Finding the share of Zn replaced by Mg at which ZnSiN2 (Pna2_1) reaches a set band gap

Problem: at which share of Zn replaced by Mg does the band gap of ZnSiN2 (Pna2_1) reach 4.16 eV, within 0.03 eV? Calculations with PBE+D2 in ABINIT answer this. The crystal structures were relaxed beforehand with another method, PBEsol. At settings other than 0, 25, 50, 75 and 100 %, no runs are possible.

At 75 %, the first run gives 3.78 eV. Since the value is too low and a single run gives no direction, a second run follows at 50 %, with 3.57 eV. Turning around after the wrong step, the run at 100 % gives 4.14 eV. Since this lies within the tolerance of the target value, no further runs are needed.